Among 12 crystals that contain aluminium, we look for one with a minimum direct gap of 4.9 eV, within 0.1 eV. We calculate candidates one by one with r2SCAN+D3(BJ) in VASP. The structures come from an earlier relaxation with r2SCAN.

We already know the mean atomic mass of every candidate, as the table shows.

| candidate | structure | mean atomic mass (u) |
|---|---|---|
| AlSiP | R3m | 28.7 |
| Al5SbAs3P | Cm | 51.2 |
| Al5In2As6P | Cm | 60.4 |
| AlN | zinc blende | 20.5 |
| Al6As5P | Cm | 47.3 |
| AlIn2P3 | Cc | 58.3 |
| Al5GaN6 | P-6m2 | 24.1 |
| Ga3AlN4 | Cm | 36.5 |
| Al5Sb3As2 | R3m | 65.0 |
| Al2AsP | P-4m2 | 40.0 |
| AlInSbP | R3m | 73.6 |
| AlGa2InSb4 | P3m1 | 96.0 |

Earlier results for crystals that contain aluminium show that those with a higher mean atomic mass mostly have a smaller minimum direct gap. We use this to guide the choice.

We begin the search with Ga3AlN4 and obtain 2.9 eV.

Since the value lies below the target, we move to a lower mean atomic mass and take AlN, at 20.5 u. It yields 4.9 eV.

So this is the crystal we want. The search takes two runs in total.